This search targets a lattice parameter b of 4.2378 Å, within 0.0050 Å, for Cu3AuSn4 (P2/m). The variable is the pressure, and PBE calculations in VASP supply each value. Runs are available at 0, 1.5, 3 and 4.5 GPa and at no other settings.

Starting at 0 GPa, we find 4.2759 Å.

The current result is too high, and pressure usually shortens the lattice parameters. The next run therefore uses 3 GPa and yields 4.2102 Å.

A straight line through the last two runs reaches the target at about 1.7 GPa. The nearest available setting is 1.5 GPa, and it gives 4.2385 Å.

With this result inside the tolerance, the search concludes.